The task here is to find the strain along [110] under uniaxial stress at which the uniaxial stress of SrHfO3 (I4/mcm) comes to -3.045 GPa, within 0.500 GPa. We answer it by calculation with SCAN+rVV10 in VASP 6.6.1. Only a discrete set of settings can be examined here, namely -1.5, -0.75, +0.75 and +1.5 %.

Starting at +0.75 %, we find 2.153 GPa. The value so far is too high. Since more stretching needs more tensile stress, the next setting lies on the side that corrects this, and it is -0.75 %. It gives -2.204 GPa. This is closer, but not yet close enough. Going further in the same direction, to -1.5 %, we obtain -4.516 GPa. The available settings do not allow the target of -3.045 GPa to be met within the tolerance. The two neighbouring settings -1.5 % and -0.75 % bracket it, and -0.75 % comes nearer, with -2.204 GPa. A straight line between their results meets the target at about -1.02 %.

It is useful to see the whole sequence at once, and the table below gives each run in the order in which it was made.

```
strain (%)  uniaxial stress (GPa)
0.75                        2.153
-0.75                      -2.204
-1.5                       -4.516
```